The share of N replaced by C required for Ti2N (I4_1/amd) to have a volume per atom of 12.365 Å³, within a tolerance of 0.030 Å³, is found through a series of GFN1-xTB calculations in tblite. Runs can be carried out at 0, 25, 50, 75 and 100 %, and at no other setting.

A first calculation at 50 % yields 12.502 Å³. The result lies above the target. Since one run alone does not indicate the direction, a second run follows at 100 %, giving 12.759 Å³.

A linear estimate from the last two results places the target near 23 %. The closest setting available, 25 %, yields 12.358 Å³. The result therefore matches the target of 12.365 Å³ within the tolerance, and no further runs are needed.